Using SevenNet-l3i5 in SevenNet, we look for the pressure that brings the change in volume per atom of SrHfP2 (R-3m) to -2.371 %, within 0.090 %. Keep in mind, though, that runs are possible at 0.5, 1, 1.5 and 2 GPa and nowhere in between.

First we try 0.5 GPa. That gives -0.601 %.

The first run lay at the limit of the available settings, and its value is too high. Of the settings left, 1 GPa is taken next. The result is -1.192 %.

Drawing a straight line through the last two points puts the target near 2.00 GPa, so we go to 2 GPa, the closest available setting, and get -2.338 %.

That is close enough, and with three runs made the search is finished.